The search concerned 8 crystals of two elements. A minimum direct gap of 2.78 eV, with a tolerance of 0.04 eV, was to be found, and the candidates were calculated one at a time at the PBE+D3(BJ) level with Quantum ESPRESSO 7.5. Structural relaxation had been performed with LDA before the calculations reported here.

The mean atomic mass was available for every candidate in advance and is tabulated below.

| candidate | mean atomic mass (u) |
|---|---|
| SnO2 (I4_1/amd) | 50 |
| MgO (rock salt) | 20 |
| GeS2 (I-42d) | 46 |
| CdS (P6_3mc) | 72 |
| ZnS (P6_3mc) | 49 |
| SrSe (rock salt) | 83 |
| BP (wurtzite) | 21 |
| SnS2 (I-42d) | 61 |

Among crystals of two elements, a higher mean atomic mass has mostly been found together with a smaller minimum direct gap in earlier results. The choice of the next candidate is guided by this.

The search was started with CdS. Its minimum direct gap was found to be 1.20 eV. A result below the target was obtained, so GeS2 was selected, having a lower mean atomic mass of 46 u. The calculation gave 2.67 eV. Since the last result was too low, a candidate with a lower mean atomic mass was taken. For BP (21 u), 2.76 eV was obtained. This crystal is therefore the one that was sought, and the search is ended.